At which strain along [11-20] under uniaxial stress does the volume per atom of MgZnGe2O6 (R3) reach 10.095 Å³, within 0.006 Å³? This is answered with PBE+D3(BJ) calculations in SIESTA. Only the following settings can be run: -2.4, -1.6, -0.8 and 0 %.

A first calculation at -0.8 % gives 10.143 Å³. Current value: too high. Because stretching a crystal usually gives it more volume, the search moves toward -2.4 %. Result: 10.081 Å³. Between -2.4 % and -0.8 % the value passes the target, so the next setting is -1.6 %. The result is 10.111 Å³. The search ends without a match. The target 10.095 Å³ lies between the results for -2.4 % and -1.6 %, which are neighbouring settings, but neither result is within the tolerance. The closer one is -2.4 %, with 10.081 Å³. A straight line between the two results reaches the target at about -2.03 %.